# Films with (010) faces: selection by electron affinity

Which of 10 films with (010) faces has an electron affinity of 3.238 eV, within 0.070 eV? To answer this, the electron affinity is computed with PBE, using CP2K, for one candidate at a time. Before these calculations, the structures had been relaxed with PBEsol. For each candidate, the band gap has already been calculated. These values are given in the table that follows.

| candidate | crystal structure | film | band gap (eV) |
|---|---|---|---|
| SiGe(010) | Imm2 | 5.9 Å, H-capped | 1.48 |
| Si2Ge3C(010) | Cm | 7.2 Å | 0.19 |
| Ge2SnC3(010) | Imm2 | 15.0 Å, H-capped | 1.60 |
| TaAlO4(010) | Pbcn | 11.3 Å | 3.37 |
| LaSbO4(010) | Pbcn | 6.5 Å | 2.62 |
| LaYO3(010) | C2/m | 5.7 Å | 2.37 |
| Ge4TeSeS2(010) | Cm | 4.0 Å | 1.03 |
| AlGaInN3(010) | Cm | 4.9 Å | 0.85 |
| AlInCu2O4(010) | C2/m | 4.6 Å | 0.36 |
| Si3Sn(010) | Fmm2 | 14.4 Å, H-capped | 0.56 |

The choice is guided by earlier results for films with (010) faces, in which a larger band gap was mostly accompanied by a smaller electron affinity.

1. The search begins with Ge4TeSeS2(010), and the calculation gives 4.029 eV.
2. The value exceeds the target. The next choice is Ge2SnC3(010), which has a larger band gap of 1.60 eV, and the calculation gives 2.640 eV.
3. The last two results, joined by a straight line, indicate a band gap of about 1.35 eV. The next candidate is therefore SiGe(010), whose band gap of 1.48 eV is closest, and the calculation gives 3.248 eV.

This crystal meets the target of 3.238 eV within the tolerance, and the search ends after three runs.